Here we're looking for the strain along [001] under uniaxial stress that gives ZrN (rock salt) a volume per atom of 12.01 Å³, within 0.01 Å³. The calculations are done with PBE in SIESTA 5.4.2. Keep in mind that the choices are -2.4, -1.6, -0.8 and 0 %. We can't do a run at any other setting.

The first run, at -1.6 %, gives 12.07 Å³.

So far the result is too high. The physics helps here: stretching a crystal usually gives it more volume. Following that, we pick -2.4 %, which comes out at 12.01 Å³. This result meets the target within the tolerance, and with two runs made, we're finished.